To find out which biaxial strain in the (001) plane brought the density of ZrTiO4 (I-4m2) to 4.351 g/cm³ (within 0.008 g/cm³), I did a series of calculations in Quantum ESPRESSO with WC. I was limited to runs at 0, +1.5, +3 and +4.5 %, so no intermediate settings were tried.

My first run was at 0 %. It gave 4.390 g/cm³.

Since stretching a crystal usually lowers its density and the current value was too high, the next run went to +1.5 %. That run gave 4.346 g/cm³.

That was within the tolerance of the target, so the search stopped there.

If one interpolates between the runs, 4.351 g/cm³ exactly would fall at about +1.33 %.